The question here is at which pressure the density of CaS (rock salt) reaches 2.66 g/cm³, within 0.01 g/cm³. We'll answer it with r2SCAN calculations in GPAW 26.7.0. We can only run it at 0, 1, 2 and 3 GPa, so those are the settings to pick from.

First try: 1 GPa, which gives 2.62 g/cm³. So far the result is too low. The physics helps here: pressure raises the density. Following that, we pick 3 GPa, which comes out at 2.70 g/cm³. The linear estimate from the last two runs puts the target at about 2.0 GPa. At 2 GPa, the nearest option, we get 2.66 g/cm³. This result meets the target within the tolerance, and with three runs made, we're finished.